To find out at which biaxial strain in the (001) plane the density of AlGa2As3 (Imm2) equals 4.576 g/cm³ within 0.009 g/cm³, a series of GFN1-xTB runs was made in tblite 0.8.0. The available runs cover -2, -1, 0, +1 and +2 %, and nothing in between or beyond.

The search begins at 0 %, with a result of 4.666 g/cm³.

So far the result is too high. We know that stretching a crystal usually lowers its density, so the search moves to +1 %. That run gives 4.623 g/cm³.

A linear estimate from the last two runs points to about +2.1 %. We use +2 %, the closest setting available, and get 4.580 g/cm³.

It is within the tolerance, so the search is done after three runs.

For reference, this is the full set of runs, in the order in which we made them.

| strain (%) | density (g/cm³) |
|---|---|
| 0 | 4.666 |
| 1 | 4.623 |
| 2 | 4.580 |